Finding the share of Cl replaced by I that gives CsSrCl3 (P1) a chosen density

The question is at which share of Cl replaced by I the density of CsSrCl3 (P1) reaches 3.63 g/cm³, within 0.04 g/cm³. Calculations with PBE in CP2K answer it. Values can be obtained at 0, 33.3, 66.7 and 100 %, but not in between.

The first run, at 33.3 %, gives 3.15 g/cm³. This is too low. One run does not show which way to go. So a second run is made at 0 %. It gives 2.86 g/cm³. A straight line through the last two points crosses the target at about 88 %. The run at 100 %, the nearest setting, gives 3.65 g/cm³. With this, the target is reached. Three runs were needed in total.